For CoPtO2 (R-3m), the share of Pt replaced by Cu was sought at which the lattice parameter c equalled 16.8598 Å to within 0.0500 Å. The lattice parameter c was calculated with PBEsol using VASP. Runs were possible only at the following settings: 0, 25, 50, 75 and 100 %.

Starting at 75 %, the calculation gave a value of 17.2180 Å. This was higher than the target. A single result did not show in which direction to move, so the calculation was repeated at 100 %, which gave 16.8373 Å.

This value satisfied the tolerance set for the target, and the search finished after two runs in total. Interpolating between the runs, the setting for precisely 16.8598 Å was estimated at about 98.5 %.